### Finding the share of In replaced by Cd that gives a target lattice parameter a for AlIn3Sb3As (Pmmm)

Calculations with MACE-MPA-0 in MACE were used to find the share of In replaced by Cd at which the lattice parameter a of AlIn3Sb3As (Pmmm) is 4.106 Å, within 0.002 Å. There are no runs outside 0, 5.56, 8.33 and 16.67 %, so intermediate settings cannot be checked.

The initial calculation at 8.33 % gives 4.111 Å. Too high. With a single point the direction is unknown, so a second run at 0 %: 4.121 Å. Wrong direction. Going to the other side, at 16.67 %, gives 4.100 Å. The search ends without a setting inside the tolerance. 4.106 Å lies between the results of the neighbouring settings 8.33 % and 16.67 %. Of the two, 8.33 % is closer, with 4.111 Å. Drawing a straight line between both results gives about 12.1 % at the target.

For reference, here are the runs in the sequence they were done.

```
share replaced (%)  a (Å)
8.33                4.111
0                   4.121
16.67               4.100
```